Calculations with r2SCAN in GPAW were used to determine the pressure for which GaIn3Te4 (I422) reaches a mean nearest-neighbour distance of 3.0033 Å, within 0.0020 Å. Calculations are available only at 0, 0.5, 1 and 1.5 GPa, so the answer is limited to these settings.

The search began at 0.5 GPa, where the value is 2.9996 Å. So far the result is too low. Because pressure usually brings the atoms closer together, the search continued with 0 GPa and obtained 3.0099 Å. None of the available settings gives a result within the tolerance of the target. The target, 3.0033 Å, sits between the results at the adjacent settings 0 GPa and 0.5 GPa. The closer one is 0.5 GPa, at 2.9996 Å, and linear interpolation places the target at roughly 0.32 GPa.